### Screening crystals of space group C222 for a chosen value of Debye temperature

The question is which of 9 crystals of space group C222 has a Debye temperature of 237 K to within 7 K. The Debye temperature is obtained candidate by candidate from MACE-MPA-0+D3(BJ) calculations in MACE.

From earlier calculations, the mean nearest-neighbour distance of each candidate is already known, and the values are listed below.

```json
[
  {"candidate": "Zr2HfSnO8", "mean nearest-neighbour distance (Å)": 2.08},
  {"candidate": "Al2Ga3InAs6", "mean nearest-neighbour distance (Å)": 2.47},
  {"candidate": "W2MoSi6", "mean nearest-neighbour distance (Å)": 2.53},
  {"candidate": "AlGa5Sb6", "mean nearest-neighbour distance (Å)": 2.65},
  {"candidate": "Zn3SeS2", "mean nearest-neighbour distance (Å)": 2.40},
  {"candidate": "Zr2HfSiO8", "mean nearest-neighbour distance (Å)": 1.93},
  {"candidate": "AlGa3In2As6", "mean nearest-neighbour distance (Å)": 2.50},
  {"candidate": "AlGa5As6", "mean nearest-neighbour distance (Å)": 2.45},
  {"candidate": "Al2InAs3", "mean nearest-neighbour distance (Å)": 2.49}
]
```

For crystals of space group C222, earlier results indicate that the mean nearest-neighbour distance and the Debye temperature mostly move in opposite directions, with a larger mean nearest-neighbour distance going with a lower Debye temperature. We let this guide the search.

We start with AlGa3In2As6 and obtain a Debye temperature of 260 K. The value is too high. A larger mean nearest-neighbour distance should help, so we take W2MoSi6, whose mean nearest-neighbour distance is 2.53 Å, and obtain 667 K. This goes against the rule of thumb, since W2MoSi6 lands further from the target. Other things than the mean nearest-neighbour distance matter too, and the search carries on. Since the result is above the target, we turn to a crystal with a larger mean nearest-neighbour distance, namely AlGa5Sb6 (2.65 Å). It gives 239 K. This is the crystal we were looking for, so the search ends here after three runs.